One of 14 crystals that contain arsenic is wanted whose bulk modulus is 66.25 GPa within 1.00 GPa. The bulk modulus comes from MACE-MPA-0+D3(BJ) runs in MACE 0.3.16, one crystal per run.

Earlier calculations give the following mean nearest-neighbour distances for the candidates.

\begin{tabular}{lr}
\hline
candidate & mean nearest-neighbour distance (Å) \\
\hline
GaIn3As2P2 (Amm2) & 2.504 \\
Ga3SbAs2 (Pm) & 2.485 \\
Al3SbAs2 (Imm2) & 2.478 \\
In5SbAs2P2 (R3m) & 2.610 \\
Al3In3Sb2As2P2 (Cm) & 2.487 \\
As2Te2Se (R-3m) & 2.803 \\
In5Sb2As2P (Imm2) & 2.643 \\
Ga2InSb2As (Cm) & 2.572 \\
Al3In3Sb5As (Pmm2) & 2.661 \\
In5Sb2AsP2 (R3m) & 2.631 \\
Ca3Ag3As2P (P-62m) & 2.789 \\
BeSnAs2 (R3m) & 2.373 \\
AlGa2As3 (P3m1) & 2.453 \\
Ga2In3As3P2 (R3m) & 2.493 \\
\hline
\end{tabular}

Earlier results for crystals that contain arsenic show that those with a larger mean nearest-neighbour distance mostly have a lower bulk modulus. This guides the choice of candidates.

The calculation for Al3In3Sb5As, the first candidate, yields 53.78 GPa.

Below the target. Next is Ga2InSb2As, whose mean nearest-neighbour distance is smaller at 2.572 Å, with a result of 50.58 GPa.

Ga2InSb2As gives a result further from the target than its mean nearest-neighbour distance would suggest. The mean nearest-neighbour distance is not all that counts, and the search goes on. Since that is too low, AlGa2As3, with a smaller mean nearest-neighbour distance of 2.453 Å, is next. Result: 79.24 GPa.

The linear estimate is a mean nearest-neighbour distance of about 2.507 Å. Of the remaining candidates, GaIn3As2P2 comes closest with 2.504 Å, and it gives 66.19 GPa.

This crystal matches the target value 66.25 GPa, so the search stops after four runs.